**Matching a wanted band gap among crystals of space group Pmc2_1**

We look among 13 crystals of space group Pmc2_1 for a band gap of 1.60 eV, within 0.10 eV. The band gap is computed for a single candidate at a time, using HSE06 in VASP. These calculations start from structures that were already relaxed with PBEsol.

One property is known from the start: the mean atomic mass. The table lists it for every candidate.

```
candidate,mean atomic mass (u)
KHS,24.1
Cs2HgTeS,125.2
LiTeH,45.2
ScAlN2,25.0
AlInAs2,72.9
ZrTiO4,33.8
MgZnO2,30.4
NaHS,18.7
LiHS,13.3
GaAlP2,39.7
TaVO5,44.6
HfSnO4,60.2
Cd2TeSe,107.8
```

A rule of thumb guides the next pick. In earlier results for crystals of space group Pmc2_1, those with a higher mean atomic mass mostly have a smaller band gap.

We start with KHS. The result is 4.14 eV.

That is too high. So the next crystal should have a higher mean atomic mass. We pick Cd2TeSe, with 107.8 u. It gives 1.46 eV.

The result is below the target. We turn to a crystal with a lower mean atomic mass: AlInAs2, at 72.9 u. Its result is 1.62 eV.

So the search has found its crystal. It took three runs.